Finding the strain along [100] under uniaxial stress that gives ZrHfN2 (P4/mmm) the right density

Calculations with r2SCAN in VASP are used to track down the strain along [100] under uniaxial stress at which the density of ZrHfN2 (P4/mmm) comes to 10.599 g/cm³, allowing a margin of 0.009 g/cm³. Runs are available at -2, -1, 0, +1 and +2 % and at no other settings.

A first calculation at 0 % yields 10.500 g/cm³. So far the result is too low. Physics offers a guide here: stretching a crystal usually lowers its density. Following that hint, the next run uses -2 % and yields 10.594 g/cm³. With that, the target of 10.599 g/cm³ is met within the tolerance, and two runs turned out to be enough.